We are looking among 10 crystals of space group Immm for one with a Young's modulus of 56.90 GPa, give or take 10.00 GPa. Each candidate is calculated separately with PET-OMAD-S in UPET 0.3.1.

The table shows the mean nearest-neighbour distance of every candidate, taken from earlier calculations.

| candidate | mean nearest-neighbour distance (Å) |
|---|---|
| Sc2TeS2 | 2.61 |
| Ti4NbN5 | 2.10 |
| ZrHf2C3 | 2.31 |
| ScAl6Cu6 | 2.54 |
| InTe | 2.89 |
| Pb5SeS4 | 2.95 |
| ZrTi2C3 | 2.18 |
| Ca2CuO3 | 2.03 |
| NiW2B2 | 2.08 |
| Sn3SbAs2 | 2.85 |

Earlier results for crystals of space group Immm show that those with a larger mean nearest-neighbour distance mostly have a lower Young's modulus. We use this to choose the next candidate.

The first candidate is ZrHf2C3, and its Young's modulus comes out as 371.13 GPa.

That is too high, so the next pick has a larger mean nearest-neighbour distance: Pb5SeS4, at 2.95 Å. It gives 63.36 GPa.

That matches the target 56.90 GPa within the tolerance, so this is the crystal we wanted.